Search over pressure for a chosen band gap of HfTiO4 (P-4m2)

Question: at which pressure does the band gap of HfTiO4 (P-4m2) reach 3.976 eV, within 0.004 eV? I answer it with HSE06 calculations in VASP 6.6.1. The geometries come from an earlier relaxation with r2SCAN. The settings available to me are 0, 3, 6 and 12 GPa, and no others.

I start at 0 GPa, which gives 3.945 eV. Result of the first run too low, and that run used the extreme setting at its end of the range. So I can only move one way. 6 GPa gives 3.989 eV. Taking the last two points as a straight line puts the target at roughly 4.2 GPa, so I go to 3 GPa, the nearest setting. It gives 3.967 eV. Between 3 GPa and 6 GPa there is no further setting to try. Their results bracket 3.976 eV, but neither falls within the tolerance. I note 3 GPa as the closest, with 3.967 eV, and a linear estimate of about 4.2 GPa for where 3.976 eV would be reached.